The aim was a surface energy of 0.707 J/m² for NiTe2 (CdI2 type), within 0.002 J/m², by varying the thickness of a film with (10-10) faces. Calculations used PBEsol in SIESTA. Only 6.7, 10, 13.3 and 16.6 Å are available as settings for the runs.

A first calculation at 16.6 Å yields 0.715 J/m². An extreme setting was tried first. It gave a value that was too high, which left settings on one side only. The second run, with 10 Å, gave 0.702 J/m². Between 10 Å and 16.6 Å the result crosses the target, so the next setting is 13.3 Å. It gives 0.706 J/m². The target was 0.707 J/m², and this result is within the tolerance. The search ended after three runs.